Goal: find the pressure that brings the volume per atom of TiNbIr2O8 (Cmmm) to 10.567 Å³ within 0.020 Å³, using r2SCAN calculations in VASP. The settings open to me are 0, 4, 8 and 12 GPa. Nothing in between can be run.

My first setting was 4 GPa, which gives 10.857 Å³. The value so far is too high. Since pressure lowers the volume per atom, I moved to 12 GPa, which gave 10.570 Å³. This is close enough to the target of 10.567 Å³, and the search ends after two runs.